### Which of the films with (0001) faces reaches a given ionisation energy

Among 11 films with (0001) faces, the search looks for one with an ionisation energy of 5.03 eV (within 0.20 eV). Each candidate is calculated separately with r2SCAN in VASP 6.6.1. The crystal structures had been relaxed with PBEsol before these calculations were made.

Earlier calculations give the band gap for every candidate, as shown in the following table.

```
candidate         crystal structure                    film  band gap (eV)
Al3InO6(0001)                     –  9 Å, In at the surface          2.518
MgGeO3(0001)                    R-3                  13.8 Å          4.534
Al2O3(0001)                    R-3c                  10.9 Å          5.632
SiO2(0001)                   P3_221                   5.5 Å          4.123
CaPb2Sb2(0001)                    –  8 Å, Pb at the surface          0.160
Ba9Al2GaN9(0001)                  –  8 Å, Al at the surface          0.906
Y2O3(0001)                    P-3m1                   5.8 Å          4.588
Al2S3(0001)                    R-3c                  10.9 Å          1.763
Ba9GaIn2N9(0001)                  –  8 Å, In at the surface          0.907
Na3P(0001)                 P6_3/mmc                   8.8 Å          0.912
Rh2O3(0001)                    R-3c                   6.9 Å          0.544
```

Earlier results for films with (0001) faces show that those with a larger band gap mostly have a higher ionisation energy. This guides the choice of candidates. First, MgGeO3(0001) is calculated. Its ionisation energy is 6.12 eV. To bring the result down, the search picks a crystal with a smaller band gap: SiO2(0001) (4.123 eV). It gives 8.59 eV. Against the rule of thumb, the result moved away from the target with SiO2(0001). The band gap does not account for everything, so the search goes on. To bring the result down, the search picks a crystal with a smaller band gap: Rh2O3(0001) (0.544 eV). It gives 5.02 eV. This is the crystal that was looked for, found after three runs.